Calculations with PBE in VASP determine the density of 11 crystals that contain phosphorus, one at a time, until one comes to 4.0 g/cm³, within 0.1 g/cm³.

The mean atomic mass is already known for each candidate:

| candidate | structure | mean atomic mass (u) |
|---|---|---|
| GaSb7As4P4 | Pmm2 | 84.1 |
| Al3BP4 | Cm | 27.0 |
| Al3Sb2P | I4/mmm | 59.2 |
| In2PN | Pmc2_1 | 68.7 |
| Ga4BiP3 | Amm2 | 72.6 |
| K2CdPbSbP | Pm | 91.8 |
| NbP | I4_1md | 61.9 |
| Mg3P2 | Ia-3 | 27.0 |
| RbPH2O4 | P2_1/m | 22.8 |
| Al6SbAs4P | R3 | 51.2 |
| GaIn2P3 | I-4m2 | 65.4 |

Earlier data on crystals that contain phosphorus show that the density is mostly higher where the mean atomic mass is higher. This holds for crystals that contain phosphorus and directs the search. The search starts with Al3BP4, which gives 2.4 g/cm³. Too low, so the search moves to a higher mean atomic mass. Al6SbAs4P, with 51.2 u, gives 3.5 g/cm³. Linear estimation places the target at a mean atomic mass near 62.2 u. Among the candidates left, NbP lies nearest, at 61.9 u, and its result is 6.4 g/cm³. A linear estimate from the last two results gives a mean atomic mass of about 53.0 u. Of the remaining candidates, Al3Sb2P (59.2 u) is closest. It yields 4.6 g/cm³. Expected range for the mean atomic mass: 51.2 u to 59.2 u, from the results so far and the search rule. Target: 4.0 g/cm³. No untried candidate falls inside this range. Nearest computed value: 3.5 g/cm³, for Al6SbAs4P.